The target is a change in volume per atom of -0.88 %, with a tolerance of 0.20 %. There are 11 bismuth-doped crystals to choose from. We calculate them one at a time, with r2SCAN in the unnamed code.

We already know the distance to the site's neighbours for every candidate from earlier calculations. Here they are.

| candidate | crystal structure | defect | mean distance to neighbours (Å) |
|---|---|---|---|
| Al2CuAgTe4 | I-4 | Bi-doped, cell of 32 atoms | 2.7198 |
| Ge2SnO6 | C2 | Bi-doped, cell of 36 atoms | 2.1093 |
| Sb4Te4SeS | P1 | Bi-doped, cell of 30 atoms | 3.0338 |
| LaAlO3 | R-3c | Bi-doped, cell of 40 atoms | 2.2281 |
| MnAl2O4 | spinel | Bi-doped, cell of 56 atoms | 2.2027 |
| MnPt3 | Cu3Au type | Bi-doped, cell of 32 atoms | 2.8618 |
| Hg4TeS3 | P-43m | Bi-doped, cell of 32 atoms | 2.7735 |
| WN | WC type | Bi-doped, cell of 36 atoms | 2.4526 |
| GaIn3GeTe5 | Imm2 | Bi-doped, cell of 30 atoms | 3.0230 |
| Zn3Ag3Sn2 | Pmm2 | Bi-doped, cell of 32 atoms | 3.1565 |
| TaNb5N6 | Cm | Bi-doped, cell of 36 atoms | 2.4177 |

Earlier work on bismuth-doped crystals gives us a hint. If the distance to the site's neighbours is larger, the change in volume per atom is mostly smaller. We follow this hint when choosing.

1. The first candidate is Bi-doped MnAl2O4. Its change in volume per atom comes out as 2.54 %.
2. The target is lower than this. We move to a crystal with a larger distance to the site's neighbours. That is Bi-doped Al2CuAgTe4, at 2.7198 Å. The result is 0.50 %.
3. A linear estimate from the last two results places the target near a distance to the site's neighbours of 3.0696 Å. The closest remaining candidate is Bi-doped Sb4Te4SeS, at 3.0338 Å, giving -0.87 %.

Here we have found the crystal we were looking for. No more candidates need checking.